**Selecting from crystals of space group P3m1 by transverse speed of sound**

The task: find one of 8 crystals of space group P3m1 whose transverse speed of sound is 1.80 km/s, within 0.02 km/s. We calculate candidates one by one with PBE in VASP. Earlier work gives us the mean nearest-neighbour distance for all candidates. The table collects them.

```
candidate    mean nearest-neighbour distance (Å)
HgSiSbN                                   2.1094
HgSiAsN                                   2.0394
HgSiBiN                                   2.1400
CdZnS2                                    2.4118
Mg3Zn2CdTe6                               2.7521
Mg6TeSe5                                  2.6113
In3NiAg                                   2.7427
HgSiPN                                    2.0029
```

Earlier data on crystals of space group P3m1 show a trend. Those with a larger mean nearest-neighbour distance mostly have a lower transverse speed of sound. We let this trend guide the search.

1. Mg6TeSe5 goes first. It gives 2.14 km/s.
2. Too high. Mg3Zn2CdTe6 has a larger mean nearest-neighbour distance, 2.7521 Å. Its result is 1.80 km/s.

This is within the tolerance of the target, and the search stops after two runs.